Looking among crystals that contain fluorine for one with the wanted minimum direct gap

The task is to pick out, from 12 crystals that contain fluorine, a crystal whose minimum direct gap is 4.792 eV within 0.100 eV. Each candidate is calculated in turn with PBE, using VASP 6.6.1.

The table below lists the formation energy for each candidate, taken from earlier calculations.

| candidate | structure | formation energy (eV/atom) |
|---|---|---|
| LiAgF2 | R-3m | -1.971 |
| BaPtF6 | R-3 | -2.395 |
| CsCdIF2 | Pmmm | -1.908 |
| ScF3 | R-3c | -3.968 |
| RbMg2BO3F2 | R32 | -2.813 |
| CsRbF2 | P4/mmm | -2.643 |
| CaLiInF6 | P-31c | -3.089 |
| RbF | zinc blende | -2.592 |
| Al2GaF9 | P4/mmm | -3.200 |
| NaLi4F5 | R-3m | -2.888 |
| MgPbF4 | Pmn2_1 | -2.807 |
| BiF3 | Pnma | -2.437 |

For crystals that contain fluorine, earlier results suggest that the formation energy and the minimum direct gap mostly move in opposite directions: a higher formation energy tends to mean a smaller minimum direct gap. I chose the candidates with this in mind.

I started with CsCdIF2, which gave 2.254 eV. That is too low, so the next candidate has a lower formation energy: RbMg2BO3F2, with -2.813 eV/atom. It gave 4.811 eV. Since that is close enough to 4.792 eV, this crystal is the one the search was meant to find, and the search ends after two runs.